Calculations with GFN1-xTB, run in tblite, are made one candidate at a time to find which of 9 crystals of space group Pmm2 reaches a maximum zone-centre phonon frequency without LO shift of 1207 cm⁻¹, within 10 cm⁻¹. The table lists the volume per atom of each candidate, taken from earlier calculations.

| candidate | volume per atom (Å³) |
|---|---|
| GaB7P4N4 | 12.81 |
| Al3In3AsP5 | 23.72 |
| Si2GeSn | 24.67 |
| B4SbAsP2 | 13.29 |
| Al4SbAsP2 | 22.20 |
| Al3Ga3As5N | 20.70 |
| Al3Ga3P5N | 20.33 |
| Ga4SbAsP2 | 24.30 |
| Al4AsP3 | 21.43 |

The choice here is guided by earlier results for crystals of space group Pmm2: a larger volume per atom mostly comes with a lower maximum zone-centre phonon frequency without LO shift. First in line is Ga4SbAsP2, with a calculated value of 311 cm⁻¹. The result lies below the target. The next candidate therefore has a smaller volume per atom: GaB7P4N4, at 12.81 Å³, which gives 1204 cm⁻¹. This crystal meets the target within the tolerance, which ends the search after two runs.